Task: find the strain along [001] under uniaxial stress at which BaYFeCuO5 (P4mm) has a density of 6.65 g/cm³ ± 0.01 g/cm³, using LDA in Quantum ESPRESSO 7.5. You can run the calculation at -1.5, 0, +1.5 and +3 %, but at no other setting.

The first run, at 0 %, gives 6.58 g/cm³.
The current result is too low. Because stretching a crystal usually lowers its density, the step goes to −1.5 %. It gives 6.65 g/cm³.
That meets the target 6.65 g/cm³ within the tolerance. Search complete after two runs.